We look for the biaxial strain in the (10-10) plane that brings the mean nearest-neighbour distance of InBAsP (P3m1) to 2.122 Å (tolerance 0.001 Å), calculating with LDA in GPAW 26.7.0. The calculations can be run at -1.6, -0.8, 0, +0.8 and +1.6 % and at no other settings.

The first run, at 0 %, gives 2.131 Å.
Stretching a crystal usually moves its atoms apart. With the value so far too high, the search continues at -1.6 %, which yields 2.113 Å.
A linear estimate from the last two points puts the target near -0.80 %. We run at -0.8 %, the closest setting, and get 2.122 Å.
The result lies within the tolerance, and the search ends after three runs.